At which biaxial strain in the (010) plane does the mean nearest-neighbour distance of Sc2AlGaIn2N6 (Pm) reach 2.162 Å, within 0.001 Å? Calculations with PBE in VASP answer this. Only the values -1, -0.5, 0, +0.5 and +1 % can be sampled in the calculations.

The starting point is +0.5 %. It gives 2.186 Å. The value is too high at this point. We moved to 0 %, since stretching a crystal usually moves its atoms apart. The new value is 2.179 Å. From a straight line through the last two points, the target lies at about -1.21 %. The run at -1 % gives 2.162 Å. The result is within the tolerance, so the search stops. In total we made three runs.